This search covers 10 crystals that contain carbon and looks for a band gap of 1.6 eV within 0.1 eV, using LDA as implemented in ABINIT 10.8.3 for one candidate after another. The crystal structures were relaxed beforehand with PBE, not with the method used for these values.

The candidates and their known mean atomic mass are listed in the table below.

```
candidate,mean atomic mass (u)
TaC (rock salt),96
SiPbC2 (P6_3mc),65
SiC7 (P3m1),14
TiSiC2 (P3m1),25
GeSiC2 (P6_3mc),31
HfC (rock salt),95
NbGaC2 (R3m),47
ZrNbC2 (R-3m),52
TiCO4 (I4_1/amd),21
BC2N (Pmm2),12
```

For crystals that contain carbon, earlier results show a band gap that is mostly smaller where the mean atomic mass is higher. We let this guide which candidate to try. We begin with NbGaC2 and obtain 0.4 eV. Below target, so we go to BC2N, whose mean atomic mass is lower at 12 u. Result: 1.6 eV. The result lies within the tolerance, so this crystal is the one we wanted.